For BeGa2O4 (P2_1/m), find the biaxial strain in the (001) plane at which the mean nearest-neighbour distance comes to 1.7413 Å within 0.0008 Å. Each run is a calculation with r2SCAN in the unnamed plane-wave code. Results can be obtained for 0, +1.2, +2.4 and +3.6 %, and for no other settings.

Starting at 0 %, the result is 1.7312 Å. Next step: +1.2 %, chosen because the value is too low and stretching a crystal usually moves its atoms apart. This run gives 1.7367 Å. Next comes +2.4 %, the available setting nearest to +2.2 %, where a straight line through the last two runs reaches the target. It gives 1.7417 Å. Here the result meets the target of 1.7413 Å within the tolerance, and the search is finished.